## Finding the pressure that sets the lattice parameter b of TiO2 (C2/m)

Question: at which pressure does the lattice parameter b of TiO2 (C2/m) reach 3.7008 Å, within 0.0020 Å? We answer this with r2SCAN calculations in the unnamed code. Runs can be done at 0, 2, 4 and 6 GPa and nowhere else. Any answer has to come from one of these settings.

We start at 0 GPa. The result is 3.7329 Å.

The search stands at a value that is too high. It is known that pressure usually shortens the lattice parameters. Following that, the next setting is 2 GPa. It gives 3.7218 Å.

A straight line through the last two points hits the target near 5.8 GPa. Running at 6 GPa, the closest setting, gives 3.7007 Å.

This value is close enough to the target of 3.7008 Å. The search took three runs.